**Searching crystals of space group P3m1 for a given formation energy**

Problem: find a crystal among 12 crystals of space group P3m1 with a formation energy of 0.5247 eV/atom, within 0.0500 eV/atom. Method: calculate the formation energy with RPBE in Quantum ESPRESSO, candidate by candidate. Earlier calculations give the volume per atom of each candidate, as listed in the table below.

```
candidate,volume per atom (Å³)
GeSn3,34.31
AlGaInSb3,33.07
ZnGeN2,12.23
TaNbN,13.85
Sn3C,25.49
HfTi2CN2,10.75
CdGeN2,14.38
SiSn3,32.95
AlInB2N4,9.58
MgGeN2,12.58
AlBN2,8.45
TaVN,12.34
```

For crystals of space group P3m1, earlier results show that volume per atom and formation energy mostly rise together: a larger volume per atom usually means a higher formation energy. The choice follows from this. The first candidate is AlInB2N4, with a formation energy of -0.1703 eV/atom. Too low. A larger volume per atom should help, so the next candidate is Sn3C, with a volume per atom of 25.49 Å³. It gives 0.5572 eV/atom. No further crystals need to be checked, since this one is within the tolerance of the target.